**Search over biaxial strain in the (0001) plane for a wanted density in Al2O3 (R-3c)**

Which biaxial strain in the (0001) plane brings the density of Al2O3 (R-3c) to 4.076 g/cm³ within 0.007 g/cm³? LDA runs in CP2K decide it. Choice of setting is restricted to 0, +0.8, +1.6 and +2.4 %.

First run at +2.4 %: 3.931 g/cm³. The value is too low. Since stretching a crystal usually lowers its density, the next setting is +1.6 %, which gives 3.979 g/cm³. By a linear estimate the target lies at about -0.02 %. Next run at 0 %, the nearest setting: 4.077 g/cm³. That meets the target of 4.076 g/cm³ within tolerance after three runs. Search complete.